Finding a crystal among crystals with the fluorite structure that has the wanted density of states near the Fermi level

The aim is to find, among 9 crystals with the fluorite structure, one with a density of states near the Fermi level of 0.704 states/eV per atom, within 0.050 states/eV per atom. We calculate the density of states near the Fermi level for one candidate at a time with r2SCAN in GPAW.

The mean nearest-neighbour distance of every candidate is already known from earlier calculations:

\begin{tabular}{lr}
\hline
candidate & mean nearest-neighbour distance (Å) \\
\hline
FeCu2 & 2.4073 \\
ScBr2 & 2.9394 \\
HfH2 & 2.0393 \\
CoCu2 & 2.3945 \\
GeSn2 & 2.9912 \\
ScH2 & 2.0626 \\
CuRu2 & 2.4320 \\
LaH2 & 2.4535 \\
YH2 & 2.2495 \\
\hline
\end{tabular}

Among crystals with the fluorite structure, a larger mean nearest-neighbour distance has mostly gone with a higher density of states near the Fermi level in earlier results, and the search uses that as a guide.

The first candidate is CoCu2, with a density of states near the Fermi level of 0.397 states/eV per atom. Too low. We move to a larger mean nearest-neighbour distance and try CuRu2 (2.4320 Å), which gives 1.487 states/eV per atom. The result is above the target, so the next candidate should have a smaller mean nearest-neighbour distance. FeCu2, with 2.4073 Å, comes out at 0.732 states/eV per atom. So this is the crystal we were looking for.